Among 13 crystals of three elements, one with a longitudinal speed of sound of 8.6 km/s, within 0.2 km/s, is sought. Candidates are calculated one at a time with PET-OMAD-S in UPET 0.3.1.

Earlier calculations give the mean nearest-neighbour distance of each candidate, as listed below.

| candidate | structure | mean nearest-neighbour distance (Å) |
|---|---|---|
| Ga6Sb5As | Cm | 2.5817 |
| Li4AgCl5 | R-3m | 2.5593 |
| Zr2HfN3 | Immm | 2.2482 |
| Si2SnC | Cm | 2.0688 |
| TaNbC2 | C2/c | 2.2081 |
| YZrB4 | Pmmm | 2.0783 |
| Al3SbAs2 | P3m1 | 2.4914 |
| ZrSiS | P4/nmm | 2.5861 |
| Hf2SiC | P4/mmm | 2.4852 |
| Mg3ScB8 | P6/mmm | 2.0066 |
| V2AlC | R-3m | 2.1837 |
| VAlO4 | Cmcm | 1.7356 |
| W2Si3C5 | I-4m2 | 1.9206 |

For crystals of three elements, earlier results show that the longitudinal speed of sound is mostly lower when the mean nearest-neighbour distance is larger, so the next candidate is chosen with that in mind. Calculated first, Zr2HfN3 gives a longitudinal speed of sound of 6.8 km/s. The value falls short, so the next candidate has a smaller mean nearest-neighbour distance: Mg3ScB8 (2.0066 Å), giving 10.8 km/s. By a straight line through the last two results, the target lies at a mean nearest-neighbour distance of roughly 2.1395 Å. Next is V2AlC (2.1837 Å), with a result of 7.2 km/s. Linear estimate from the last two results: a mean nearest-neighbour distance of about 2.1148 Å. The closest remaining candidate is YZrB4, at 2.0783 Å, giving 8.7 km/s. It is therefore the crystal that was sought, and no further candidates need checking.